Using the unnamed code with r2SCAN, runs for HgTe (zinc blende) at different values of share of Te replaced by Se are made until the volume per atom comes within 0.3 Å³ of 32.6 Å³. Of all possible settings, only 0, 25, 50, 75 and 100 % can be used in a run.

Starting point 75 % yields 31.0 Å³. Below target so far. To find out which way to go, the next run is at 50 % and gives 32.5 Å³. That is within tolerance, so the search stops here.